## Search over biaxial strain in the plane normal to [001] for the pressure of BN (wurtzite)

The biaxial strain in the plane normal to [001] giving BN (wurtzite) a pressure of 23.43 GPa (within 1.00 GPa) is sought. Each run uses PBE in the unnamed plane-wave code. Runs are available only at -3, -2.4, -1.8, -1.2 and −0.6 %.

Run 1, at −0.6 %: 4.30 GPa. Because stretching a crystal lowers the pressure in it, a value that is too low calls for a step toward −1.2 %. Run at −1.2 %: 8.84 GPa. From a linear fit to the last two runs, target near −3.13 %. Closest setting −3 % gives 24.04 GPa. The result is close enough to 23.43 GPa. Search ends.